# Searching crystals that contain aluminium for a target minimum direct gap

In this example we search 9 crystals that contain aluminium for a minimum direct gap of 0.55 eV, allowing 0.10 eV, and we calculate the minimum direct gap of one candidate at a time with PBEsol+D3(BJ) in Quantum ESPRESSO. The geometries entering these calculations come from a prior relaxation with r2SCAN. We already know the mean atomic mass of all the candidates, and it is given in the following table.

| candidate | structure | mean atomic mass (u) |
|---|---|---|
| AlN | wurtzite | 20 |
| Al3SbAs2 | P3m1 | 59 |
| Al4CO4 | Cmc2_1 | 20 |
| Al2GaInN4 | Pm | 37 |
| AlIn2AsP2 | P3m1 | 66 |
| AlAs | zinc blende | 51 |
| AlSb | zinc blende | 74 |
| Al2InSbAs2 | Imm2 | 73 |
| AlN | rock salt | 20 |

For crystals that contain aluminium, earlier results suggest that the mean atomic mass and the minimum direct gap tend to move in opposite directions: a higher mean atomic mass mostly comes with a smaller minimum direct gap. This helps us choose among the candidates.

1. The search opens with AlN (rock salt), whose calculated minimum direct gap is 5.71 eV.
2. Since the result is too high, Al2InSbAs2 comes next. Its mean atomic mass of 73 u is higher. The calculation gives 0.38 eV.
3. To raise the result, a candidate with a lower mean atomic mass is selected: AlIn2AsP2 (66 u), giving 0.54 eV.

Since this is within the tolerance of the target, this crystal is the one we were looking for.